Finding the biaxial strain in the (010) plane that gives Ga2AsP (Cm) the wanted minimum direct gap

We want to find the biaxial strain in the (010) plane that brings the minimum direct gap of Ga2AsP (Cm) to 0.62 eV, within 0.03 eV. The minimum direct gap is calculated with LDA, using CP2K. Only the settings 0, +1, +2 and +3 % can be used for the calculations.

Starting at 0 %, the calculation gives 1.04 eV.

The starting setting sat at the edge of what is available, and the value it produced is too high. That leaves only settings on one side. Running +2 % next gives 0.63 eV.

The value falls within the tolerance of the target, which completes the search in two runs.